This search asks which biaxial strain in the (010) plane gives Pb5Te4Se (I4/mmm) a volume per atom of 36.846 Å³, to within 0.200 Å³. Each step is a PET-OMat-S calculation in UPET 0.3.1. We can compute the crystal only at 0, +1.5, +3 and +4.5 %.

At +4.5 %, the calculation returns 37.261 Å³.

So far the result is too high, and physics points the way: stretching a crystal usually gives it more volume. The search therefore tries +3 % and obtains 36.267 Å³.

Between +3 % and +4.5 %, which are adjacent settings, the result passes through 36.846 Å³ somewhere, but neither setting lands close enough. +4.5 % gets nearest, at 37.261 Å³. A straight-line estimate places the crossing at about +3.9 %.